# How the transverse strain of BaZrO3 (cubic perovskite) depends on strain along [001] under uniaxial stress

For BaZrO3 (cubic perovskite), I searched for the strain along [001] under uniaxial stress that gives a transverse strain of 0.17 %, within 0.04 %. The runs used PET-MAD-S 1.6+D3(BJ) in UPET. The settings available to me are -2, -1, +1 and +2 %, and nothing in between.

I started at +2 %. That gives -0.36 %. Right now the value is too low. Since a crystal that is stretched in one direction usually shrinks across it, I moved to -1 %. The value there is 0.19 %. That result meets the target within the tolerance. No further runs are needed. By interpolation between the runs, 0.17 % falls at about -0.89 %.